Calculations with SevenNet-l3i5 in SevenNet were run to find the biaxial strain in its plane that brought the mean nearest-neighbour distance of VClO (single layer) to 2.1426 Å within 0.0020 Å. The calculations could be set up at -2, -1, 0, +1 and +2 % and at no other settings.

The starting point was -1 %. The result was 2.1312 Å.

It was known that stretching a crystal usually moves its atoms apart. As the current value was too low, the search moved to 0 %, which gave 2.1423 Å. The tolerance was met, and the search ended here.